### Strain along [100] under uniaxial stress as a means of setting the density of WMo2Si6 (C222)

At which strain along [100] under uniaxial stress does the density of WMo2Si6 (C222) come to 7.53 g/cm³, within 0.01 g/cm³? This question is addressed by PBEsol calculations performed with the unnamed plane-wave code. The search is restricted to the discrete settings -2, -1, 0, +1 and +2 %.

An initial run at 0 % yields 7.58 g/cm³. The present value is too high. Because stretching a crystal usually lowers its density, the appropriate next setting is +1 %, and this yields 7.53 g/cm³. This value meets the target within the tolerance, and no further calculations are required.